The goal is to find, among 14 crystals of space group Cmmm, a crystal whose formation energy is −0.307 eV/atom to within 0.070 eV/atom. The formation energy was computed with PBEsol in the unnamed code, candidate by candidate.

The table below lists the volume per atom of each candidate, as known from earlier calculations.

| candidate | volume per atom (Å³) |
|---|---|
| Y2AlGaPd8 | 17.0 |
| Al3FeNi4 | 11.5 |
| Co2NiRuSi8 | 13.2 |
| NbSbTe4 | 32.5 |
| Zr3VN4 | 11.1 |
| TaIrO4 | 11.2 |
| Al7Ru | 15.0 |
| La3Pb7 | 29.5 |
| Ti3MoN4 | 9.4 |
| TaPO4 | 9.4 |
| NbAl6W | 15.2 |
| Fe7Pt | 11.9 |
| Hg2SnPbS4 | 22.2 |
| Ti2SiGe | 14.8 |

Earlier results for crystals of space group Cmmm show that a larger volume per atom mostly goes with a higher formation energy, so that's a useful guide for picking the next candidate.

I started with Y2AlGaPd8, which gives −0.806 eV/atom. Too low. Moving to a larger volume per atom, the next candidate is Hg2SnPbS4 (22.2 Å³), which gives −0.297 eV/atom. It's within the tolerance, so this is the one. Total: two runs.